I search for the pressure that gives Tl4Pt (Im-3m) a mean nearest-neighbour distance of 2.810 Å, within 0.003 Å. The runs use PET-OMAD-S in UPET. I can run the calculations at 0, 1, 2, 3 and 4 GPa and at no other settings.

My first run is at 0 GPa. It gives 2.828 Å. At this point the result is too high, and pressure usually brings the atoms closer together. That points to 1 GPa, and the run there gives 2.811 Å. This lies within the tolerance, so I stop the search.